The question addressed here is at which volume per atom the pressure of ScCu (CsCl type) reaches -3.7 GPa, within 0.5 GPa, and it is answered by LDA calculations in VASP 6.6.1. Calculations are available only at 15.883, 16.569, 17.259 and 17.605 Å³, so the answer can be given only in terms of these settings.

At 15.883 Å³, the initial run produces 0.6 GPa. The value obtained so far is too high, and since a smaller volume means a higher pressure, the next run was placed at 16.569 Å³, which gave -3.6 GPa. This lies within the tolerance of the target, and the search therefore ends here.